# Screening crystals of space group P4mm for a target maximum zone-centre phonon frequency without LO shift

We search 16 crystals of space group P4mm for a maximum zone-centre phonon frequency without LO shift of 300.6 cm⁻¹, allowing 20.0 cm⁻¹. The candidates are calculated one after another with PET-OMat-S, using UPET.

We already know the mean atomic mass of each candidate. The values are these:

```
candidate      mean atomic mass (u)
V2CrWN2                        61.0
NbCr2MoN2                      53.5
TaInCoRu                      113.9
Ru4BiP                        107.4
Fe2Co3Au3                     109.9
ZrTaNb2N4                      64.3
Ni3Pt2Ru3                     108.7
AlGaCu2Rh2Ru2                  79.0
FeCo2Ni                        58.1
Mg2Co3Ni3C2                    42.6
Au5Pt3                        196.3
Pd3PtSi4                       78.3
NbCuRhRu                       90.1
MnNi3Pt4                      126.4
TiTaW2                        149.1
Fe2Co3Pt3                     109.2
```

Earlier results for crystals of space group P4mm show that those with a higher mean atomic mass mostly have a lower maximum zone-centre phonon frequency without LO shift. This guides the choice. First, Fe2Co3Au3 is calculated. The result is 230.7 cm⁻¹. Since the value is too low, we choose NbCuRhRu, whose mean atomic mass is lower, at 90.1 u. Its result is 219.6 cm⁻¹. The result for NbCuRhRu moved away from the target, against the rule of thumb, so the mean atomic mass is not all that counts. The search continues. To bring the value up, we pick a crystal whose mean atomic mass is lower: Pd3PtSi4, at 78.3 u. The result is 376.8 cm⁻¹. The linear estimate from the last two results is a mean atomic mass of about 84.0 u. Of the crystals left, AlGaCu2Rh2Ru2, at 79.0 u, is nearest, and it gives 303.2 cm⁻¹. Since this result lies within the tolerance, this crystal is the one sought.